### Minimum direct gap of KI (rock salt) as a function of pressure

Goal: find the pressure at which KI (rock salt) has a minimum direct gap of 4.1 eV, within 0.1 eV. We use PBE calculations in CP2K. Values are available at 0, 2, 4, 6 and 8 GPa. Other settings have no entries.

At 0 GPa, the first run gives 3.7 eV. The first result, from an end setting, was too low. Settings on one side are all that is left. We try 2 GPa next. The result is 4.1 eV. This is within the tolerance. The search ends here.